The task is to find the biaxial strain in the (110) plane that gives Cd2TeS (P-4m2) a band gap of 1.074 eV, to within 0.005 eV. The band gap is calculated with HSE06@PBE in GPAW. The structures used here come from an earlier relaxation with PBE. Only the settings 0, +0.5, +1 and +1.5 % can be computed.

At 0 %, the calculation yields 1.138 eV. The opening run sat at one end of the range of settings. Its value is too high. This leaves only the settings on one side. The search continues with +0.5 %, which yields 1.106 eV. A straight line through the last two runs reaches the target at about +1.00 %. The nearest available setting is +1 %, and it gives 1.075 eV. The tolerance is satisfied. The search therefore ends.